### Ga3Sb2As (I-4m2): tuning the transverse strain through the strain along [001] under uniaxial stress

Calculations with MACE-MPA-0+D3(BJ) in MACE are used to find a strain along [001] under uniaxial stress for Ga3Sb2As (I-4m2). At that setting, the transverse strain should equal 0.5 % within 0.1 %. The choice of setting is limited. A run can be made at -2.4, -1.2, +1.2 and +2.4 % only.

The search starts at −2.4 %, which gives 0.9 %. So far the result is too high. It is known that a crystal that is stretched in one direction usually shrinks across it. The search therefore moves to +1.2 %. The value there is −0.5 %. On a linear estimate, the target lies at about −1.4 %. The nearest setting we can use is −1.2 %. There the value is 0.5 %. The result is close enough to 0.5 %. The search is complete after three runs.